For Zn2GeSnO6 (R3), the biaxial strain in the (0001) plane giving a minimum direct gap of 3.03 eV within 0.01 eV is located with HSE06@PBE calculations in GPAW. The crystal structures were relaxed with PBE before these calculations. Only -1.5, -0.75, 0, +0.75 and +1.5 % are supported as settings for new runs.

A first run is made at -0.75 %, giving 2.98 eV. This is too low, and the direction is not yet known, so a second run is made at -1.5 %. It gives 3.03 eV. The target of 3.03 eV is thus met within the tolerance, and the search is concluded after two runs.